### Determination of the strain along [100] under uniaxial stress that sets the density of NbMo3Te3Se2S3 (Pm)

Calculations with PBE+D3(BJ) in GPAW determine which strain along [100] under uniaxial stress brings the density of NbMo3Te3Se2S3 (Pm) to 6.784 g/cm³, within 0.004 g/cm³. The settings at which a run can be performed are 0, +0.75, +1.5 and +2.25 %, and no intermediate values are available.

Run 1 is made at 0 %. Result: 6.813 g/cm³. With the result too high, the search turns to the side indicated by physics: stretching a crystal usually lowers its density. Accordingly, +1.5 % is run next and returns 6.754 g/cm³. A straight line through the two latest results gives about +0.74 %. The nearest setting that can be used is +0.75 %. It gives 6.785 g/cm³. This is within the tolerance of the target, and the search stops after three runs.